### A target Young's modulus among crystals that contain tin

Which of 12 crystals that contain tin has a Young's modulus of 234 GPa, within 9 GPa? The Young's modulus is calculated for one candidate at a time, with MACE-MPA-0 in MACE. The table lists the candidates with their mean nearest-neighbour distance. The values come from earlier calculations.

| candidate | structure | mean nearest-neighbour distance (Å) |
|---|---|---|
| SnPb2Te4 | Ama2 | 2.927 |
| ZrHfSi4Sn2O16 | P-4m2 | 1.725 |
| Zr3Ge4Sn | P-43m | 2.664 |
| BaSr2Ti2SnO9 | P3m1 | 2.143 |
| Y2SiSnO7 | Cm | 1.861 |
| NbSn3Se2S6 | Cm | 2.562 |
| EuSnSO2 | P4/mmm | 2.327 |
| GeSnPb4C4 | Imm2 | 2.325 |
| LaTaSn2O6 | C2/m | 2.101 |
| Ni3CuAg2Sn2 | Pm | 2.609 |
| Nb6HgSn | Pm-3 | 2.730 |
| CuPdSn2 | P-3m1 | 2.695 |

The search was guided by earlier results for crystals that contain tin. In these, the Young's modulus is mostly lower where the mean nearest-neighbour distance is larger.

The search starts with EuSnSO2. The result is 131 GPa. This lies below the target. A smaller mean nearest-neighbour distance is needed. Y2SiSnO7 has 1.861 Å and gives 99 GPa. Y2SiSnO7 does not follow the rule of thumb. Its result lies further from the target. Other factors besides the mean nearest-neighbour distance play a part. The search continues. To bring the value up, we take ZrHfSi4Sn2O16, a crystal with a smaller mean nearest-neighbour distance of 1.725 Å. The result is 232 GPa. The crystal meets the condition. The search took three runs.